At which biaxial strain in the (0001) plane does the volume per atom of NdOF (R-3m) come to 13.909 Å³, within 0.030 Å³? Calculations with PBEsol in VASP answer this. The set of permitted settings is -4.5, -3, -1.5 and 0 %. Runs outside this set are not possible.

A first calculation at 0 % returns 14.335 Å³. Value so far: too high. Known behaviour: stretching a crystal usually gives it more volume. Next setting: -1.5 %, result 14.114 Å³.

A straight line through the last two runs reaches the target at about -2.9 %. The nearest available setting is -3 %, which gives 13.907 Å³. The target of 13.909 Å³ is met within tolerance, and the search stops here.